Among 9 crystals that contain magnesium, we look for an elastic constant C44 of 8 GPa within 2 GPa. Candidates are run one after another, with PET-MAD-S 1.6 in UPET. We already have the volume per atom of every candidate from earlier calculations. The table shows them.

| candidate | structure | volume per atom (Å³) |
|---|---|---|
| BaLaMg4 | F-43m | 31.1 |
| MgZr4GeC2 | P-6m2 | 17.8 |
| MgZn2BeTe4 | P3m1 | 28.3 |
| La3Mg | Cu3Au type | 33.0 |
| Mg4As2O9 | P-3c1 | 9.8 |
| SrMgBr4 | R-3m | 29.8 |
| MgPd | CsCl type | 15.7 |
| LiMg | CsCl type | 20.2 |
| Mg3Te2Se | I-4m2 | 31.1 |

Earlier results for crystals that contain magnesium show that a larger volume per atom mostly goes with a lower elastic constant C44. This guides the choice. We start with Mg4As2O9, which gives 80 GPa. The value is above the target. We move to a larger volume per atom and try La3Mg (33.0 Å³), which gives 9 GPa. That matches 8 GPa. The search ends after two runs.